Which of 11 crystals that contain gallium has an estimated Vickers hardness of 8.5 GPa? A deviation of up to 0.2 GPa is accepted. The estimated Vickers hardness is computed with PET-OMat-S in UPET, for one crystal after another.

The following table lists the formation energy of each candidate. These values come from earlier calculations.

| candidate | formation energy (eV/atom) |
|---|---|
| Ga6Sb3As2P (P31m) | -0.2004 |
| Ga8P3N5 (P3m1) | -0.2621 |
| Ga6InSb4As3 (R3m) | -0.1676 |
| Ga5AsN4 (R3m) | -0.2825 |
| AlGa2InSb4 (Cm) | -0.1242 |
| AlGa2In3As3P3 (P31m) | -0.2736 |
| Al2GaAs2P (Cm) | -0.4708 |
| GaIn2Sb3 (Imm2) | -0.1141 |
| Al2Ga2InP5 (I-4m2) | -0.4523 |
| Al5GaAsPN4 (P3) | -0.7506 |
| Al3Ga2InAs5P (Cm) | -0.3896 |

Among crystals that contain gallium, a higher formation energy mostly goes with a lower estimated Vickers hardness. The search uses this to choose the next candidate.

The first candidate is Ga6InSb4As3. Its estimated Vickers hardness comes out as 4.0 GPa.

The result lies below the target. The search moves to a lower formation energy. The next candidate is Al2GaAs2P, with -0.4708 eV/atom. It yields 6.3 GPa.

The value falls short of the target. A crystal with a lower formation energy is chosen next: Al5GaAsPN4, at -0.7506 eV/atom. It gives 10.9 GPa.

The interval for the wanted formation energy is now bounded by -0.7506 eV/atom and -0.4708 eV/atom. This interval follows from the results so far and the search rule. No untried candidate lies inside it, so the search ends here. In total, three runs were made. The nearest value came from Al2GaAs2P, at 6.3 GPa.